# Which biaxial strain in the (001) plane gives BAs (zinc blende) the wanted minimum direct gap

To find the biaxial strain in the (001) plane at which the minimum direct gap of BAs (zinc blende) is 3.65 eV, within 0.02 eV, I ran a series of calculations with mBJ in VASP. I should add that the structures used here had already been relaxed with PBEsol. I should add that I can only run the calculations at 0, +0.75, +1.5 and +2.25 % and at nothing in between.

My starting point was 0 %, and the result there was 3.80 eV. With the first run at the very end of the range and its value too high, there was just one direction left to go. +1.5 % came next and gave 3.53 eV. On a straight line through the previous two points the target falls at about +0.83 %. Taking the nearest setting, +0.75 %, gave 3.66 eV. Since this lies within the tolerance, the search was complete after three runs.

Here are all the runs I just described, in the order I made them:

| strain (%) | minimum direct gap (eV) |
|---|---|
| 0 | 3.80 |
| 1.5 | 3.53 |
| 0.75 | 3.66 |